Among 12 crystals that contain scandium, the one with a longitudinal speed of sound of 8.48 km/s, within 0.20 km/s, is sought. The longitudinal speed of sound is calculated with PET-OMAD-S in UPET for one candidate at a time. The volume per atom of each candidate, known from earlier calculations, is listed below.

| candidate | structure | volume per atom (Å³) |
|---|---|---|
| ScGa2Cu3O6 | C2/m | 11.451 |
| YSc2AlN4 | Cmme | 11.422 |
| LaLu2ScS6 | Pmn2_1 | 22.157 |
| ScGaCu2 | Heusler | 14.182 |
| ScAl6GaN8 | P1 | 11.022 |
| Sc2NiPdSb2 | P-4m2 | 19.579 |
| YSc2Ga3N6 | C2/m | 11.175 |
| ScSe | NiAs type | 19.912 |
| Sc2Al2InN5 | C2/m | 10.303 |
| Sc2GeS4 | Cmme | 19.863 |
| Sc3AlInN5 | Cm | 10.887 |
| YScIn2N4 | Cm | 12.657 |

Earlier results for crystals that contain scandium show that those with a larger volume per atom mostly have a lower longitudinal speed of sound. This is used to guide the choice of candidates. The first candidate is ScGaCu2, for which a longitudinal speed of sound of 4.69 km/s is obtained. The last result falls short of the target. A candidate with a smaller volume per atom is therefore calculated: Sc2Al2InN5 (10.303 Å³), which yields 8.57 km/s. With this result inside the tolerance, the crystal is identified as the one sought, after two runs.